In this part I wanted to find out which of 15 crystals of space group R3m that contain sulfur has a mean nearest-neighbour distance of 2.38 Å, within 0.01 Å. I calculated the mean nearest-neighbour distance for one candidate at a time with PBEsol in VASP 6.6.1. I started from the known mean atomic mass of the candidates, listed below.

```json
[
  {"candidate": "Mg2Zn2CdS5", "mean atomic mass (u)": 45.2},
  {"candidate": "PtGeTeS", "mean atomic mass (u)": 106.8},
  {"candidate": "Mg5TeSe2S2", "mean atomic mass (u)": 47.1},
  {"candidate": "AlTlSeS", "mean atomic mass (u)": 85.6},
  {"candidate": "Mg4HgSe2S3", "mean atomic mass (u)": 55.2},
  {"candidate": "Be4CdS5", "mean atomic mass (u)": 30.9},
  {"candidate": "ZrHf2V2S10", "mean atomic mass (u)": 58.0},
  {"candidate": "MnCdSeS", "mean atomic mass (u)": 69.6},
  {"candidate": "Zn7Se2S5", "mean atomic mass (u)": 55.4},
  {"candidate": "Cd8Te3Se4S", "mean atomic mass (u)": 101.9},
  {"candidate": "MgZnCd2S4", "mean atomic mass (u)": 55.3},
  {"candidate": "K4Ta3NbS12", "mean atomic mass (u)": 58.8},
  {"candidate": "Zn3Cd2Te2S3", "mean atomic mass (u)": 77.2},
  {"candidate": "ZnCd3TeS3", "mean atomic mass (u)": 78.3},
  {"candidate": "TiSn3TeSe3S4", "mean atomic mass (u)": 74.7}
]
```

My choice was guided by a trend in earlier results for crystals of space group R3m that contain sulfur: those with a higher mean atomic mass mostly also have a larger mean nearest-neighbour distance.

I began the search with K4Ta3NbS12 and obtained 2.50 Å.

Because the result was too high, I looked for a lower mean atomic mass and chose Mg2Zn2CdS5 at 45.2 u. I got 2.38 Å.

This crystal matches the target of 2.38 Å within the tolerance, which ended my search.